Which of 15 crystals that contain magnesium has a band gap of 0.94 eV, to within 0.20 eV? Each candidate is calculated in turn with LAK in VASP. The mean nearest-neighbour distance of each candidate, known from earlier calculations, is listed below.

```
candidate       structure  mean nearest-neighbour distance (Å)
Mg2Si        antifluorite                               2.7342
Mg2Cd2TeSe3            Cm                               2.6448
MgCdS2              P-4m2                               2.4877
MgF2               rutile                               1.9692
Mg2Pb        antifluorite                               3.0170
CaMgTe4            P2_1/c                               2.8970
Ba2MgTeO6           Fm-3m                               2.1572
Mg3CuO4             Pm-3m                               2.1071
BaMgC2O6             R-3m                               1.5326
Mg3ZnSe2S2           P3m1                               2.4703
MgCdS2             P4/mmm                               2.7027
Mg2Sn        antifluorite                               2.9592
Mg2Ge        antifluorite                               2.7659
Mg3PbS4             Pm-3m                               2.7565
MgGeO3                 Cm                               1.8415
```

Candidates are picked using a trend seen in earlier results for crystals that contain magnesium, where a larger mean nearest-neighbour distance mostly goes with a smaller band gap.

Starting with Mg2Pb, the result is 0.00 eV. This is too low, so a crystal with a smaller mean nearest-neighbour distance is tried next: Mg2Ge, whose mean nearest-neighbour distance is 2.7659 Å. It gives 0.72 eV. A straight line through the last two results puts the target at a mean nearest-neighbour distance of about 2.6892 Å. Of the candidates left, MgCdS2 (P4/mmm) comes nearest (2.7027 Å), and it gives 1.18 eV. Too high, so Mg3PbS4 is chosen next for its larger mean nearest-neighbour distance of 2.7565 Å. Its result is 0.00 eV. Too low, so Mg2Si is chosen next for its smaller mean nearest-neighbour distance of 2.7342 Å. Its result is 0.84 eV. This is the crystal that matches 0.94 eV, so the search finishes here.